At what share of Si replaced by C does the lattice parameter a of SiO2 (P6_222) reach 5.131 Å, within 0.040 Å? Calculations with PBEsol in GPAW answer this. Runs are possible only at 0, 33.3, 66.7 and 100 %.

Start at 100 %. This gives 4.253 Å. The result is too low, and the first run sat at the edge of the range. So only one direction is left. Running 33.3 % gives 4.761 Å. That is closer, yet still short of the target. So we continue to 0 % and get 5.107 Å. That is within the tolerance, so no further run is needed. Total: three runs.